We searched for the pressure that brought the lattice parameter c of AlB5N6 (P3m1) to 13.086 Å, within 0.005 Å, using PET-OMat-S calculations in UPET. Runs were limited to 0, 3, 6 and 9 GPa, and the answer was sought among these settings only.

Starting at 0 GPa, the calculation returned 13.191 Å.

The next setting followed from physics: pressure usually shortens the lattice parameters. As the value was too high, we ran 6 GPa, which gave 13.119 Å.

From the last two runs, a linear estimate placed the target near 8.7 GPa. We used the closest available setting, 9 GPa, and obtained 13.085 Å.

This met the requirement, and no further runs were made.